The question here is at which biaxial strain in the (001) plane the volume per atom of Mg4Te2SeS (P-42m) reaches 28.36 Å³, within 0.01 Å³. I answered it with PBEsol calculations in VASP. I could run the calculations only at the following settings: -1, -0.5, 0, +0.5 and +1 %.

My first calculation was made at +0.5 % and gave 28.58 Å³. It is known that stretching a crystal usually gives it more volume. Because the current value was too high, this pointed to 0 % as the next setting, and the run there gave 28.51 Å³. A straight line through the last two runs reaches the target at about -1.07 %. The nearest available setting is -1 %, and it gave 28.36 Å³. With this value inside the tolerance, I ended the search, having made three runs.